For Zn2TeS (P3m1), the pressure is adjusted until the calculated volume per atom lies within 0.02 Å³ of 24.16 Å³. All runs use Stillinger-Weber in LAMMPS. Only the settings 0, 0.5, 1 and 1.5 GPa can be computed.

Run 1: at 0 GPa, result 24.28 Å³. The setting 1 GPa is chosen next, since the value so far is too high and pressure lowers the volume per atom. The calculation at 1 GPa gives 24.02 Å³. From the last two runs a linear estimate gives about 0.46 GPa, so the next run is at 0.5 GPa, the nearest setting to it. It returns 24.15 Å³. With this result the target of 24.16 Å³ is reached within the tolerance, and the search stops.